Ga2InP3 (Imm2): the biaxial strain in the (001) plane for a given strain normal to the plane

Wanted is the biaxial strain in the (001) plane at which the strain normal to the plane of Ga2InP3 (Imm2) comes to 0.87 %, give or take 0.20 %. The answer comes from calculations with PBEsol in CP2K 2026.2. Results can be obtained at -2, -1, +1 and +2 % only.

The first run is at +2 % and gives -1.89 %.
So far the value is too low. It is known that a crystal that is stretched in a plane usually gets thinner across it. This points to -1 % as the next setting. The result is 0.95 %.
The result is close enough to the target. No further runs are needed.
The runs, interpolated, place exactly 0.87 % near -0.92 %.